Matching a wanted band gap in InAlN2 (P3m1) by changing the biaxial strain in the (0001) plane

The task is to find the biaxial strain in the (0001) plane at which InAlN2 (P3m1) has a band gap of 0.902 eV, within 0.005 eV. I use PBE calculations in VASP for it. The available runs cover -2, -1, 0, +1 and +2 %, with nothing in between.

My first run is at +2 %. It gives 0.913 eV.

The first run was made at an extreme of the available settings, and the value obtained was too high. Only the settings on one side therefore remain, and 0 % is taken next. It gives 0.875 eV.

A straight line through the last two runs reaches the target at about +1.4 %. The nearest setting available is +1 %, and it gives 0.900 eV.

This meets the target 0.902 eV within the tolerance, so no further runs are needed.